## Lattice parameter a of Ru2SnPbO6 (P4/mmm) as a function of pressure

The task: find the pressure at which the lattice parameter a of Ru2SnPbO6 (P4/mmm) comes to 3.9313 Å, within 0.0030 Å. The runs use MACE-MPA-0 in MACE 0.3.16. The choice of settings is fixed. Calculations can be done at 0, 2.5, 5, 7.5 and 10 GPa, and at no other values.

The first run, at 0 GPa, gives 3.9983 Å. Our value is too high. Because pressure usually shortens the lattice parameters, the search moves toward 5 GPa. That run gives 3.9620 Å.

A straight line through the last two runs reaches the target near 9.2 GPa. The closest available setting is 10 GPa. It gives 3.9311 Å. That is close enough to 3.9313 Å. The search stops after three runs.

For reference, every run is listed below in sequence.

```
pressure (GPa)   a (Å)
0               3.9983
5               3.9620
10              3.9311
```